**Tuning the volume per atom of Al2In (CdI2 type) by varying the share of In replaced by Pb**

In this example, the share of In replaced by Pb is sought at which the volume per atom of Al2In (CdI2 type) reaches 20.68 Å³, within 0.10 Å³. The question is answered by calculations with PBE in VASP. For this question, the settings at which runs can be carried out are 0, 25, 50, 75 and 100 %, and no others.

First, the calculation is run at 75 %, giving 22.34 Å³. Here the result lies too high. To find out which way to go, a second run is needed, and it is made at 100 %. A value of 22.92 Å³ is obtained. A linear estimate from the last two runs puts the target at about 3 %. Since the nearest setting that can be used is 0 %, the next run is made there. It gives 20.37 Å³. The results at 0 % and 75 % lie on either side of the target. The next run is therefore made at 50 %, which lies between them, and 21.74 Å³ is obtained. Since the target falls between the values found at 0 % and 50 %, a setting between them is chosen next: 25 %. This gives 21.07 Å³. No available setting gives a result within the tolerance. The target, 20.68 Å³, falls between the results of 0 % and 25 %, which are adjacent settings. Of these, 0 % comes closest, with 20.37 Å³. If a straight line is drawn between the two results, it meets the target at roughly 11 %.